## Screening of crystals of space group P4/mmm for a target transverse speed of sound

Which of 11 crystals of space group P4/mmm has a transverse speed of sound of 3.02 km/s, within 0.05 km/s? Candidates are calculated one after another with PET-OMat-S, run in UPET.

The candidates and their volume per atom, taken from earlier calculations:

```
candidate  volume per atom (Å³)
Mn2Co2N                  10.661
NiPt2Re                  14.349
Mn2ZnCd                  15.499
Al7Cu2Ru5                13.490
FeNi6Pd                  11.495
Mn6PtOsN2                11.526
In4NiAg                  22.493
VCoSi2                   11.826
NbRu                     16.102
LiBi                     24.229
VZn2Au                   15.100
```

Previous results for crystals of space group P4/mmm indicate that a larger volume per atom mostly comes with a lower transverse speed of sound. Candidates were chosen with this in mind.

The search starts with LiBi, for which a transverse speed of sound of 1.04 km/s is obtained. The value lies below the target. A smaller volume per atom is therefore sought, and FeNi6Pd, at 11.495 Å³, gives 3.05 km/s. This crystal matches the target, so the search is stopped. Total: two runs.